Determination of the biaxial strain in the (110) plane that sets the strain normal to the plane of Be5Pd (F-43m)

Target: a strain normal to the plane of -0.29 % for Be5Pd (F-43m), within 0.04 %. Variable: biaxial strain in the (110) plane. Method: PBE in VASP. The available settings are restricted to -1, -0.5, +0.5 and +1 %.

At +0.5 %, the first calculation yields -0.18 %.

So far the result is too high. It is known that a crystal that is stretched in a plane usually gets thinner across it. The next setting is therefore +1 %, and it yields -0.37 %. Between +0.5 % and +1 % there is no further setting, and the target of -0.29 % lies between their two results. Neither result is within the tolerance. The best available result is -0.37 % for +1 %. A straight line through both results crosses -0.29 % at about +0.79 %.